**Looking for the right formation energy among crystals of space group I4mm**

Here the goal is a formation energy of -1.972 eV/atom, to within 0.080 eV/atom, and the candidates are 13 crystals of space group I4mm. Using PBE+D3(BJ) in GPAW 26.7.0, we calculate them one at a time. The table below gives the mean atomic mass, which is known for all candidates:

| candidate | mean atomic mass (u) |
|---|---|
| CdPtSb3 | 135 |
| InAuSn | 144 |
| ZrGePb2O6 | 67 |
| Mg3PbO4 | 43 |
| MgSn2PbO4 | 67 |
| Mg2SnPbO4 | 55 |
| Sn3PbO4 | 78 |
| Fe4Te3S | 80 |
| PdPbBi | 174 |
| CdSnO2 | 66 |
| Ag4I2BrCl | 100 |
| InCuSn | 99 |
| MgSnO2 | 44 |

Past results for crystals of space group I4mm point the way, since a higher mean atomic mass in these crystals has mostly come with a higher formation energy.

Our first calculation, for Fe4Te3S, gives -0.154 eV/atom.

The result is above the target, so we turn to a crystal with a lower mean atomic mass, namely MgSnO2 (44 u), which gives -1.880 eV/atom.

The value lies above the target. A crystal with a lower mean atomic mass should help, so Mg3PbO4 (43 u) is next, giving -1.963 eV/atom.

With this result, the search is over: this is the crystal we wanted, found after three runs.